Search over biaxial strain in the (110) plane for the volume per atom of Sr2HfTiO6 (P4/mmm)

At which biaxial strain in the (110) plane does the volume per atom of Sr2HfTiO6 (P4/mmm) reach 12.91 Å³, within 0.06 Å³? Calculations with PBEsol in VASP 6.6.1 answer this. The data set covers 0, +1.5, +3 and +4.5 % and no other settings.

The search begins at +1.5 %, with a result of 13.08 Å³.

Because stretching a crystal usually gives it more volume, a value that is too high calls for a move to 0 %. The run with 0 % gives 12.78 Å³. The search ends without a match. The target, 12.91 Å³, falls between the results for 0 % and +1.5 %. These are neighbouring settings, but neither is close enough. 0 % comes closest, at 12.78 Å³. Linear interpolation puts the target near +0.7 %.